**A target formation energy among crystals that contain magnesium**

Using MACE-MPA-0 in MACE 0.3.16, we calculate the formation energy of 10 crystals that contain magnesium one at a time until one reaches -0.6629 eV/atom, within 0.0600 eV/atom.

From earlier calculations, the mean nearest-neighbour distance of each candidate is already known, and the values are listed below.

```
candidate,structure,mean nearest-neighbour distance (Å)
Mg4Ta2S9,P-3c1,2.45
BaMgBiCl,P4/nmm,2.77
Mg3HgO4,Cmmm,2.15
Li2MgPbAsPO8,P3,1.80
Mg3Zn2CdTe6,P31m,2.75
Mg2AlInO5,P6_3/mmc,1.96
Mg4CdO5,R-3m,2.16
Mg2CdO3,P3m1,2.04
Mg3Zn4O7,Cm,1.99
MgZnSe2,Pmc2_1,2.52
```

Earlier results for crystals that contain magnesium show that those with a larger mean nearest-neighbour distance mostly have a higher formation energy, and we use this to guide the choice of the next candidate. We start with MgZnSe2 and obtain a formation energy of -0.9791 eV/atom. Since the result is below the target, we turn to a crystal with a larger mean nearest-neighbour distance, namely Mg3Zn2CdTe6 (2.75 Å). It gives -0.6943 eV/atom. This crystal satisfies the target of -0.6629 eV/atom, which ends the search.